This search goes through 9 crystals that contain aluminium to find a minimum direct gap of 4.22 eV, within 0.10 eV. We calculate the minimum direct gap with BLYP in SIESTA for one crystal at a time. The following table collects the mean nearest-neighbour distance of the candidates, as earlier calculations give it.

```
candidate	structure	mean nearest-neighbour distance (Å)
AlN	rock salt	2.062
YAl2GaN4	Pm	1.968
AlN	zinc blende	1.925
ScAl3C3	P6_3/mmc	2.101
Al4AsP3	R3m	2.433
ScAl2GaN4	Pm	1.954
AlN	wurtzite	1.921
GaAl3N4	P-4m2	1.933
Sc4AlN5	R-3m	2.232
```

The choice follows a trend from earlier results for crystals that contain aluminium: those with a larger mean nearest-neighbour distance mostly have a smaller minimum direct gap.

The search starts with ScAl2GaN4, whose minimum direct gap comes out as 3.26 eV. Since the value is too low, we choose AlN (wurtzite), with a smaller mean nearest-neighbour distance of 1.921 Å. The calculation gives 4.21 eV. This crystal is therefore the one the search looks for.